We search 13 tin-doped crystals for a substitution energy of 5.78 eV within 0.20 eV, calculating each candidate separately with r2SCAN in the unnamed plane-wave code.

Earlier calculations give the distance to the site's neighbours of each candidate, listed below.

| candidate | crystal structure | defect | mean distance to neighbours (Å) |
|---|---|---|---|
| NbAlO4 | Pbcn | Sn-doped, cell of 48 atoms | 2.037 |
| Hf3Ti3C2N4 | Cm | Sn-doped, cell of 36 atoms | 2.225 |
| SrAlGaS4 | P4/nbm | Sn-doped, cell of 28 atoms | 2.542 |
| GeSe2 | I-42d | Sn-doped, cell of 48 atoms | 2.821 |
| HfTaNbC3 | I4mm | Sn-doped, cell of 30 atoms | 2.295 |
| LiNbO3 | R3c | Sn-doped, cell of 40 atoms | 2.395 |
| Y5Si3 | P6_3/mcm | Sn-doped, cell of 32 atoms | 3.273 |
| ScAl2In3N6 | P31m | Sn-doped, cell of 36 atoms | 2.075 |
| CuPd | CsCl type | Sn-doped, cell of 32 atoms | 2.637 |
| ScInCu2O4 | P-3m1 | Sn-doped, −1% biaxial strain in the (0001) plane, cell of 32 atoms | 2.105 |
| CoNi3MoSi7 | R3m | Sn-doped, cell of 36 atoms | 2.473 |
| CdS | wurtzite | Sn-doped, cell of 48 atoms | 2.757 |
| YSi3 | I4/mmm | Sn-doped, cell of 32 atoms | 2.736 |

Earlier results for tin-doped crystals show that those with a larger distance to the site's neighbours mostly have a lower substitution energy. This guides the choice among the candidates.

The first candidate is Sn-doped LiNbO3, with a substitution energy of 5.10 eV. That is too low, so the next candidate has a smaller distance to the site's neighbours: Sn-doped HfTaNbC3, at 2.295 Å. It gives 5.38 eV. A linear estimate through the last two results gives a distance to the site's neighbours of about 2.152 Å for the target. Sn-doped ScInCu2O4, at 2.105 Å, comes closest among those left and yields 1.29 eV. Against the rule of thumb, Sn-doped ScInCu2O4 lands further from the target. The distance to the site's neighbours alone does not decide the outcome. Since the value is too low, we move to a smaller distance to the site's neighbours and calculate Sn-doped NbAlO4 (2.037 Å), which yields 5.69 eV. The result falls within the tolerance of the target, so this crystal is the one sought, found after four runs.